Worked solution: matching the lattice thermal conductivity at 300 K of SrZn2P2 (P-3m1) by choice of pressure

Here I determine the pressure at which SrZn2P2 (P-3m1) reaches a lattice thermal conductivity at 300 K of 8.66 W/(m K), within 0.30 W/(m K), by calculation with PBEsol in VASP 6.6.1. Runs are only possible at 0, 3, 6 and 12 GPa.

I start at 6 GPa, which gives 13.14 W/(m K). Since the result is too high and a single run shows no direction, I add a run at 3 GPa. It yields 11.22 W/(m K). A straight line through the last two runs reaches the target at about -1.0 GPa. The nearest available setting is 0 GPa, which gives 8.81 W/(m K). That is close enough to the target of 8.66 W/(m K), and I stop.